Sought is the one among 16 single layers whose net spin moment per atom equals 1.332 μB within 0.050 μB. Each candidate is calculated in turn with PBE using SIESTA.

Earlier calculations give the following values of density of states near the Fermi level for the candidates.

```
candidate  DOS within 0.2 eV of the Fermi level (states/eV per atom)
ZrHfVSe6                                                         0.5
FeCuCl4                                                          0.6
Mn2TeSe                                                          0.7
VSn3S8                                                           0.3
NiClO                                                            0.7
HfVTe4                                                           0.6
CoSb2Se4                                                         0.6
PtMoTe4                                                          0.7
ZrVSe2S2                                                         0.5
FeCoO4                                                           0.6
VSnSe3S                                                          0.5
ZrHfMoSe6                                                        0.4
FeBrCl                                                           0.9
CoPd5Cl2                                                         1.2
FeCuO4                                                           0.3
FeBr2                                                            1.0
```

Since earlier results for single layers show a larger net spin moment per atom mostly where the density of states near the Fermi level is higher, the candidates are chosen with this in mind. A first calculation, for FeCoO4, yields a net spin moment per atom of 0.497 μB. Too low. Moving to a higher density of states near the Fermi level, the next choice is FeBr2 (1.0 states/eV per atom), which yields 1.333 μB. That is close enough to 1.332 μB, so the search stops after two runs.